At which biaxial strain in the (001) plane does the volume per atom of HfO2 (P2_1/c) come to 11.9 Å³, to within 0.1 Å³? Calculations with PET-MAD-S 1.6 in UPET 0.3.1 are used to answer this. Calculations are available only at the following settings: -1.2, 0, +1.2 and +2.4 %.

The first run, at -1.2 %, gives 11.4 Å³.
So far the result is too low. It is known that stretching a crystal usually gives it more volume. The search therefore moves to +1.2 %, which yields 11.7 Å³.
A linear estimate based on the last two results places the target near +2.8 %. The closest setting that can be used is +2.4 %, and it yields 11.9 Å³.
This lies within the tolerance around the target of 11.9 Å³, and the search ends after three runs.